The aim is to find, among 13 films with (11-20) faces, a crystal with an ionisation energy of 5.973 eV, accepted within 0.080 eV. Each candidate is calculated separately with HSE06@PBE, using GPAW. The crystal structures used here were relaxed beforehand with PBE.

The following table gives the band gap of the candidates, as obtained in earlier calculations.

```
candidate	crystal structure	film	band gap (eV)
Ga2O3(11-20)	R-3	7.6 Å	3.58
MgCdSe2(11-20)	P3m1	6.5 Å	2.98
SiGe3(11-20)	R3m	10.0 Å, H-capped	1.47
CdPbTeSe(11-20)	R3m	4.4 Å	2.69
MgBeO2(11-20)	P3m1	9.1 Å	5.09
Cs2IF(11-20)	R-3m	4.8 Å	4.46
GaP(11-20)	wurtzite	9.7 Å	2.27
GaInP2(11-20)	P3m1	8.1 Å	2.33
CdHgS2(11-20)	P3m1	6.3 Å	2.47
GeSn2Te2Se(11-20)	P3m1	8.7 Å	1.07
KNaCl2(11-20)	R-3m	6.4 Å	5.37
AlBN2(11-20)	P3m1	8.6 Å	3.89
Mg3ZnO4(11-20)	P3m1	4.9 Å	3.90
```

Earlier results for films with (11-20) faces show that those with a larger band gap mostly have a higher ionisation energy. The next candidate is chosen with this in mind.

1. For the first candidate, Ga2O3(11-20), the calculation gives 9.066 eV.
2. The last result exceeds the target, so GeSn2Te2Se(11-20) is calculated next, with a smaller band gap of 1.07 eV. It gives 4.935 eV.
3. The last two results, joined by a straight line, meet the target at a band gap of about 1.70 eV. Of the remaining crystals, SiGe3(11-20) (1.47 eV) is closest. It gives 4.766 eV.
4. The calculation for SiGe3(11-20) did not follow the rule of thumb and moved away from the target. This means the band gap does not account for everything, and further candidates are tried. Since the value is too low, a candidate with a larger band gap is chosen next. This is MgCdSe2(11-20), whose band gap is 2.98 eV, and its result is 6.569 eV.
5. By a straight line through the two latest results, the target lies near a band gap of 2.48 eV. So next is CdHgS2(11-20), at 2.47 eV: 6.594 eV.
6. The result for CdHgS2(11-20) moved away from the target, against the rule of thumb, so the band gap is not all that decides the outcome. The search continues. To bring the value down, the next candidate should have a smaller band gap. The choice is GaP(11-20), at 2.27 eV, which gives 5.907 eV.

With this result inside the tolerance, the crystal is identified, and the workflow stops after six runs.